**TaB2 (P6/mmm): solving for the share of Ta replaced by V that yields a given maximum zone-centre vibration frequency**

We want to find the share of Ta replaced by V at which TaB2 (P6/mmm) has a maximum zone-centre vibration frequency of 940 cm⁻¹, give or take 4 cm⁻¹. The runs use PBEsol in VASP. The settings available for a run are 0, 33.3, 66.7 and 100 %, and nothing in between.

Our first setting is 0 %, which gives 820 cm⁻¹. With the first run at the end of the range already too low, every remaining candidate lies on one side. The workflow picks 33.3 % and obtains 879 cm⁻¹. The last two results, joined by a straight line, point to about 68 %. Running at the nearest available setting, 66.7 %, gives 930 cm⁻¹.

We are getting closer but are not there yet, so we continue to 100 % and obtain 941 cm⁻¹. That is close enough to 940 cm⁻¹, and the search ends after four runs. For exactly 940 cm⁻¹, interpolation between the runs gives a setting of roughly 97.0 %.